For MnFeNiPt (Pmmm), the Fermi velocity depends on the biaxial strain in the (010) plane. The aim is a Fermi velocity of 2.827 ×10⁵ m/s, within 0.010 ×10⁵ m/s. We calculate it with PBEsol in GPAW 26.7.0. Runs are possible at -1.5, 0, +1.5 and +3 %, and at no other setting.

A first calculation at 0 % yields 2.934 ×10⁵ m/s.

The value is too high, but one run gives no direction. A further run at -1.5 % is needed. It yields 2.987 ×10⁵ m/s.

A straight line through the last two runs reaches the target at about +3.0 %. The nearest available setting is +3 %. It gives 2.804 ×10⁵ m/s.

Between 0 % and +3 % the value must pass the target. The setting +1.5 % lies in that interval. It gives 2.859 ×10⁵ m/s.

The target of 2.827 ×10⁵ m/s falls between the results of +1.5 % and +3 %, which are adjacent settings. Both miss the tolerance. We therefore report +3 % as the closest, with 2.804 ×10⁵ m/s. A linear estimate gives about +2.4 % for the target.